# Finding the biaxial strain in the (0001) plane that gives AlInO3 (P6_3/mmc) the wanted minimum direct gap

The task is to find out at which biaxial strain in the (0001) plane the minimum direct gap of AlInO3 (P6_3/mmc) equals 2.441 eV, within 0.020 eV, using calculations with PBEsol in the unnamed code. The available settings are -2, -1, 0, +1 and +2 %, and runs can only be done at these values.

The calculation at 0 % comes first and gives 2.612 eV. The result is too high, but a single run does not show which way to move. A second run at −2 % gives 2.800 eV. With a straight line through the two latest results, we expect the target near +1.8 %. The nearest setting we have is +2 %, and there we get 2.443 eV. That is close enough to the target of 2.441 eV, so the search stops here after three runs.